Selection of a crystal by substitution energy from point defects in crystals that contain indium

The task was to identify which of 12 point defects in crystals that contain indium has a substitution energy of 2.55 eV within 0.20 eV. The substitution energy was computed successively for individual candidates with r2SCAN in VASP 6.6.1. Values of the distance to the site's neighbours from earlier calculations are collected for all candidates in the following table.

```
candidate,crystal structure,defect,mean distance to neighbours (Å)
Al2GaIn2Sb5,Imm2,"Sn-doped, cell of 30 atoms",2.87
AgInTe2,R-3m,"Mg-doped, cell of 28 atoms",2.99
In3AsP2,Pmm2,"Sb-doped, cell of 24 atoms",2.76
InCu2Ag3,P-6m2,"Au-doped, cell of 24 atoms",2.92
Hf2InC,P6_3/mmc,"Si-doped, cell of 32 atoms",2.45
In2Pt,antifluorite,"Ir-doped, cell of 24 atoms",2.75
Ga2InAu2,P6_3/mmc,"Al-doped, cell of 30 atoms",2.70
InCuO2,R-3m,"Se-doped, cell of 28 atoms",2.11
Sc3InN4,Pmmm,"O-doped, cell of 32 atoms",2.35
ScAl2InN4,I-4,"Pb-doped, cell of 32 atoms",2.31
AlGa4InP6,P3m1,"Fe-doped, cell of 36 atoms",2.34
ScAlInN3,P3m1,"Zn-doped, cell of 36 atoms",2.01
```

Earlier results establish a tendency within point defects in crystals that contain indium: those with a larger distance to the site's neighbours mostly have a lower substitution energy. The candidates were chosen with this in mind. The first candidate, O-doped Sc3InN4, gives a substitution energy of -2.73 eV. To raise the result, we selected a crystal with a smaller distance to the site's neighbours: Se-doped InCuO2, at 2.11 Å. Its calculation yields 3.35 eV. Since the result is too high, Pb-doped ScAl2InN4, whose distance to the site's neighbours is larger at 2.31 Å, was calculated next, giving 2.57 eV. As this value matches the target within the tolerance, the search ends with this crystal, after three runs in total.